Matching a prescribed longitudinal speed of sound within a set of crystals that contain hafnium

The question here is which of 14 crystals that contain hafnium has a longitudinal speed of sound of 4.40 km/s, within 0.08 km/s. The longitudinal speed of sound is calculated for one candidate at a time with PET-OMat-S+D3(BJ) in UPET 0.3.1. The mean atomic mass is already known for every candidate and is listed below.

```
candidate              mean atomic mass (u)
Hf3Si3N8 (R-3m)                       52.27
Hf2GeN4 (Imma)                        69.38
Hf2AgIrSn2 (R3m)                     149.08
HfVO4 (P2_1)                          48.90
Hf2CN4 (P-3m1)                        60.72
HfPtSi (half-Heusler)                133.89
Hf3Si3N8 (P-6)                        52.27
HfPtGe (half-Heusler)                148.73
Hf3Si3P8 (C2)                         61.97
Hf5GeN8 (Pm)                          76.94
HfSO (P2_13)                          75.52
ZrHf3Si4S4 (I4mm)                     72.27
Hf3Si3N8 (R3)                         52.27
BaHfFe2O6 (R3)                        52.35
```

Earlier results for crystals that contain hafnium show that those with a higher mean atomic mass mostly have a lower longitudinal speed of sound. This guides the choice among the candidates.

A first calculation for BaHfFe2O6 yields 5.51 km/s.

The result is too high, so the next candidate should have a higher mean atomic mass: Hf5GeN8, at 76.94 u, which gives 4.87 km/s.

Since the value is too high, a crystal with a higher mean atomic mass is chosen next. This is HfPtSi, with 133.89 u, and it gives 4.66 km/s.

Next comes HfPtGe, chosen for its higher mean atomic mass of 148.73 u because the last result was too high, and it yields 4.40 km/s.

The tolerance is satisfied, which identifies this crystal as the one the search was looking for.